Which of 14 crystals that contain gallium has an elastic constant C33 of 500.2 GPa, to within 9.0 GPa? We calculate the elastic constant C33 with PET-MAD-S 1.6 in UPET 0.3.1, one candidate at a time. We start from values of mean nearest-neighbour distance that were already calculated for every candidate:

| candidate | mean nearest-neighbour distance (Å) |
|---|---|
| Ga2InBi3 (P3m1) | 2.7758 |
| Ga4CdSb4Se (R3m) | 2.6186 |
| Al2GaP3 (P3m1) | 2.3650 |
| Al3Ga2As3N2 (R3m) | 2.1526 |
| GaTlAs2 (P4/mmm) | 2.7622 |
| Ti12GaIn2Sn (P-6m2) | 2.8841 |
| Li2MgGa (P6_3/mmc) | 2.6812 |
| Al3Ga3AsP5 (P3m1) | 2.3771 |
| AlGaInSb3 (I4mm) | 2.7377 |
| Al3Ga2As3P2 (R3m) | 2.4051 |
| AlGaSeO6 (P-42_1m) | 1.8266 |
| GaInTeSe (P3m1) | 2.6831 |
| VGaC2 (R3m) | 1.9068 |
| GaAuAsP (R3m) | 2.4057 |

Earlier results for crystals that contain gallium show that those with a larger mean nearest-neighbour distance mostly have a lower elastic constant C33. We use this to guide the choice. First we calculate GaTlAs2 and find 70.0 GPa. The result is below the target. We therefore try AlGaSeO6, with a smaller mean nearest-neighbour distance of 1.8266 Å, and obtain 500.4 GPa. This crystal meets the requirement, which completes the search.